Out of 11 crystals that contain copper, which one has an elastic constant C12 of 125.05 GPa, within 2.00 GPa? We calculate elastic constant C12 one candidate at a time with PET-MAD-S 1.6 in UPET 0.3.1.

Earlier calculations give us the formation energy for each candidate, listed here:

<table>
<tr><th>candidate</th><th>structure</th><th>formation energy (eV/atom)</th></tr>
<tr><td>Cu2HgSiTe4</td><td>I-4</td><td>-0.136</td></tr>
<tr><td>LiCu3Si2</td><td>P-3m1</td><td>0.173</td></tr>
<tr><td>YVCu2Si4</td><td>P4mm</td><td>-0.321</td></tr>
<tr><td>Al3CuPt</td><td>P3m1</td><td>-0.670</td></tr>
<tr><td>CuAu2Sn3</td><td>P-3m1</td><td>-0.086</td></tr>
<tr><td>LaCuNCl</td><td>R3m</td><td>-1.299</td></tr>
<tr><td>InCuTe2</td><td>P3m1</td><td>-0.319</td></tr>
<tr><td>MgCu3Se2S2</td><td>P3m1</td><td>-0.545</td></tr>
<tr><td>CuAuSn2</td><td>P-3m1</td><td>-0.070</td></tr>
<tr><td>MgCuSe2</td><td>P-6m2</td><td>-0.695</td></tr>
<tr><td>InCuAg2Au</td><td>R3m</td><td>0.077</td></tr>
</table>

Looking at earlier results for crystals that contain copper, we see that a higher formation energy usually comes with a higher elastic constant C12. That tells us where to look.

The first candidate is Al3CuPt, which gives 71.47 GPa. Since the result is below the target, we pick InCuAg2Au with its higher formation energy of 0.077 eV/atom. That gives 80.10 GPa. This is too low. A crystal with a higher formation energy is next. This is LiCu3Si2, with a formation energy of 0.173 eV/atom. It gives 124.72 GPa. So this is the crystal we were looking for.